# Searching films with (100) faces for a target ionisation energy

The aim was to find, among 10 films with (100) faces, a crystal with an ionisation energy of 6.1 eV within 0.1 eV. Calculations used HSE06 in VASP, one candidate after another. The structures used here had been relaxed with r2SCAN.

Earlier calculations give the band gap of every candidate. These values are listed below.

```
candidate        crystal structure             film  band gap (eV)
Ag2HgGeSe4(100)              I-42m           11.8 Å            1.5
ThSiO4(100)               I4_1/amd           10.7 Å            5.9
B3P2N(100)                    Imm2            7.5 Å            1.8
SrCaTi2O6(100)               I-42m            8.1 Å            3.9
ZrO2(100)                 P4_2/mnm            9.7 Å            5.6
Sc2GeTe4(100)                I-4m2            5.9 Å            1.4
Ga3In2Sb5(100)                Imm2            6.7 Å            0.7
In3SbAsP(100)                 Imm2            8.7 Å            1.3
Ge(100)                   P4_32_12  8.9 Å, H-capped            1.7
Si2Ge3Sn(100)               Pmn2_1  8.1 Å, H-capped            1.8
```

Among films with (100) faces, a larger band gap mostly goes with a higher ionisation energy, according to earlier results. This trend guided the search.

We began with SrCaTi2O6(100), which gives 7.1 eV. The value is too high. The next candidate, B3P2N(100), has a smaller band gap of 1.8 eV and gives 6.1 eV. Its value matches 6.1 eV within the tolerance, so this crystal is the one we looked for.